Target: an electron affinity of 4.306 eV for GeP (single layer), within 0.008 eV. Calculations with LDA in the unnamed code search over biaxial strain in its plane. Runs can be made at 0, +0.75, +1.5 and +2.25 % and at no other settings.

Run one: 0 %, with 4.206 eV. The first run sat at the edge of the settings and fell short. Only one side is left to try. +0.75 % comes next and yields 4.256 eV. A straight line through the last two runs reaches the target at about +1.50 %. The nearest available setting, +1.5 %, gives 4.307 eV. This is within tolerance of the target, 4.306 eV, and the search ends after three runs.

All runs, in the order made:

```
strain (%)  electron affinity (eV)
0                            4.206
0.75                         4.256
1.5                          4.307
```